Searching crystals of space group P2_1/m for a target formation energy

The aim is to find, among 11 crystals of space group P2_1/m, a crystal with a formation energy of −0.92 eV/atom, accepted within 0.08 eV/atom. Each candidate is calculated separately with PBEsol, using VASP.

The following table gives the mean nearest-neighbour distance of the candidates, as obtained in earlier calculations.

```
candidate  mean nearest-neighbour distance (Å)
ZrTaSi2                                   2.54
Sc3BN4                                    1.87
MoTeO6                                    1.85
Sc3GaN4                                   2.18
ZrNb                                      2.82
Sc3AlN4                                   2.16
ZrTi3Si4                                  2.49
LaYO3                                     2.27
ZrHf2C3                                   2.31
TiVO4                                     1.79
MgGeO2                                    1.93
```

The choice of candidates is guided by earlier results for crystals of space group P2_1/m: there, a larger mean nearest-neighbour distance mostly comes with a higher formation energy.

Starting with Sc3BN4, the calculated formation energy is −1.52 eV/atom. Because the value is too low, the search turns to Sc3AlN4, which has a larger mean nearest-neighbour distance (2.16 Å). The calculation gives −1.85 eV/atom. Contrary to the rule of thumb, Sc3AlN4 lies further from the target than the previous candidate. This shows that the mean nearest-neighbour distance is not the only factor, and the search goes on. Since the value is too low, a candidate with a larger mean nearest-neighbour distance is chosen next. This is ZrTaSi2, whose mean nearest-neighbour distance is 2.54 Å, and its result is −0.74 eV/atom. From the last two points, a straight line predicts a mean nearest-neighbour distance of roughly 2.48 Å. The nearest remaining crystal is ZrTi3Si4, with 2.49 Å. It yields −0.87 eV/atom. That meets the target of −0.92 eV/atom within the tolerance, and the search stops after four runs.